The question here is which biaxial strain in the (11-20) plane sets the strain normal to the plane of AlInP2 (P3m1) to −1.4 %, within 0.2 %, and we answer it with GFN1-xTB calculations in tblite. Only the settings -2, -1, +1 and +2 % are open to calculation.

The first run, at +1 %, gives −0.8 %.

The value so far is too high. Since a crystal that is stretched in a plane usually gets thinner across it, the next run moves to +2 %, which gives −1.5 %.

The result meets the target within the tolerance, and the search stops after two runs.

For exactly −1.4 %, interpolation between the runs suggests about +1.86 %.